**Screening crystals that contain nitrogen for a target band gap**

The task is to find, among 10 crystals that contain nitrogen, a crystal whose band gap is 0.436 eV within 0.100 eV. Each candidate is calculated in turn with PW91, using Elk 10.4.9. All geometries were taken from earlier relaxations with PBEsol.

We start from the following table, which gives the known mean atomic mass of each candidate.

```
candidate  structure  mean atomic mass (u)
NbVN2         P4/mmm                 42.97
NbMoN2        P4/mmm                 54.22
ScBN2         P4/mmm                 20.95
AlN        rock salt                 20.49
CdGeN2          R-3m                 53.26
ScAlN2          P3m1                 24.99
HfN        NiAs type                 96.25
GaAlN2          P3m1                 31.18
ScAlN2        P4/mmm                 24.99
Mg2MoN2Cl      P-6m2                 34.67
```

Earlier results for crystals that contain nitrogen show that those with a higher mean atomic mass mostly have a smaller band gap. We use this to guide the choice. The first candidate is ScAlN2 (P3m1), whose band gap comes out at 3.292 eV. That is too high, so we turn to a crystal with a higher mean atomic mass: CdGeN2, whose mean atomic mass is 53.26 u. It gives 0.371 eV. The answer is CdGeN2, which gives 0.371 eV. This took two runs.